### Finding the strain along [010] under uniaxial stress that gives Sc2InN3 (Immm) a target band gap

To find the strain along [010] under uniaxial stress at which Sc2InN3 (Immm) has a band gap of 1.00 eV (within 0.01 eV), I ran a series of LDA calculations in SIESTA 5.4.2. These values refer to structures relaxed beforehand with PBE. Please keep in mind that only -3, -2, -1 and 0 % can be computed. Intermediate settings are not accessible.

At 0 %, the calculation gives 1.02 eV. An extreme setting was used first, and the value it produced is too high. The remaining options are all on one side, so the next run is at −1 %, with the result 1.00 eV. This lies within the tolerance, so the search ends here.